## Finding a crystal with a given density among crystals of space group C2/m

The question is which of 15 crystals of space group C2/m reaches a density of 11.73 g/cm³, to within 0.30 g/cm³. Each candidate is calculated separately with PBEsol, using the unnamed code.

The following table shows each candidate with its known mean atomic mass.

```
candidate   mean atomic mass (u)
Ti3Co4Ag                    60.9
Mg2ZnHg3O6                  67.6
Na2In3AgS6                  57.6
Mg2ZnCdO4                   36.3
HfTa2NbC4                   85.2
Cu5Pt                       85.5
Sc4AlGaN6                   30.0
ZnCdHgO3                    71.1
V3IrO8                      39.4
Na2Al3AgO6                  27.6
RbK5F6                      32.9
CoCu2                       62.0
LuScNi4O8                   41.6
CrMoSi4                     43.4
Rh2Ru5                     101.6
```

Earlier results for crystals of space group C2/m show that those with a higher mean atomic mass mostly have a higher density. This rule guides the choice of the next candidate. The first candidate is Na2In3AgS6. Its density comes out as 4.75 g/cm³. This is too low, so the next candidate should have a higher mean atomic mass. We take Rh2Ru5, whose mean atomic mass is 101.6 u. It gives 12.59 g/cm³. To lower the result, we choose a lower mean atomic mass. The candidate Cu5Pt (85.5 u) gives 11.74 g/cm³. The result lies within the tolerance around the target, which makes this crystal the answer to the search.